**How the biaxial strain in the (0001) plane controls the band gap of Sn2SeS3 (P3m1)**

Here the task is to find which biaxial strain in the (0001) plane gives Sn2SeS3 (P3m1) a band gap of 0.46 eV, within 0.02 eV, and revPBE+D3(BJ) calculations in GPAW do the work. The geometries used here come from an earlier relaxation with PBE+D3(BJ). Keep in mind, though, that runs are possible at -3.6, -2.4, -1.2 and 0 % and nowhere in between.

The first run is at 0 %, and it comes out at 0.68 eV. The first run lay at the limit of the available settings, and its value is too high. Of the settings left, −2.4 % is taken next. The result is 0.46 eV. That is close enough, and with two runs made the search is finished.